This entry records the search for the biaxial strain in the (100) plane at which the volume per atom of Al2Ga2SbAsP2 (Cm) reaches 22.84 Å³, within 0.03 Å³. Each run is a PET-MAD-S 1.6 calculation performed in UPET 0.3.1. Calculations are available only at the following settings: -1.5, -1, -0.5 and 0 %.

The initial setting is 0 %, and the corresponding result is 23.02 Å³.

So far the result is too high. It is known that stretching a crystal usually gives it more volume. The search therefore moves to -0.5 %, which yields 22.86 Å³. With this result inside the tolerance, the search is complete after two runs.